**Search over biaxial strain in the (001) plane for a chosen density of Ba2HfTiO6 (P4/mmm)**

Using PET-OMAD-S+D3(BJ) in UPET, I search for the biaxial strain in the (001) plane that gives Ba2HfTiO6 (P4/mmm) a density of 7.586 g/cm³, with a tolerance of 0.008 g/cm³. Runs are possible at -0.5, 0, +0.5 and +1 %, and at no settings outside this list.

My first run is at 0 % and gives 7.528 g/cm³. So far the result has been too low. Stretching a crystal usually lowers its density, which is why I chose -0.5 % for the next run. The result was 7.583 g/cm³. This result is close enough to the target of 7.586 g/cm³, and I end the search after two runs.